Search over biaxial strain in its plane for a chosen film height of WMoO6 (single layer)

PBE calculations in VASP 6.6.1 are used to find the biaxial strain in its plane at which WMoO6 (single layer) has a film height of 6.557 Å, to within 0.010 Å. Only the settings -1.5, -0.75, 0, +0.75 and +1.5 % are open for runs.

At 0 % the calculation gives 6.486 Å. The value is below the target, and the direction is not yet known. Second run at +0.75 % gives 6.433 Å. From a linear estimate, the target lies at about -1.00 %. Running the nearest setting, -0.75 %: 6.556 Å. -0.75 % gives 6.556 Å, within tolerance. Search done after three runs.